The task is to find which of 9 crystals of space group Cm has a formation energy of −2.855 eV/atom, give or take 0.050 eV/atom. Each candidate is calculated in turn with r2SCAN, using VASP 6.6.1.

The table below gives the mean nearest-neighbour distance for each candidate, taken from earlier calculations.

```
candidate     mean nearest-neighbour distance (Å)
Zn4TeSeS2                                   2.394
Si3Sn2Pb3                                   2.604
Ag2HgSnSe2S2                                2.508
Hf3Ti3N4O6                                  1.977
TaWMoP3                                     2.461
Si3GeSnC                                    2.134
Ta4WMoC2N4                                  2.076
Ta5WN3                                      2.126
Ga5In2As7                                   2.476
```

For crystals of space group Cm, earlier results suggest a useful rule: where the mean nearest-neighbour distance is larger, the formation energy is mostly higher too. This helps decide which candidate to try.

The calculation for TaWMoP3, the first candidate, gives −0.689 eV/atom. The last result lies above the target, which calls for a smaller mean nearest-neighbour distance. The candidate Hf3Ti3N4O6, at 1.977 Å, yields −2.853 eV/atom. The value now falls within the accepted range around the target, so this is the crystal the search was after.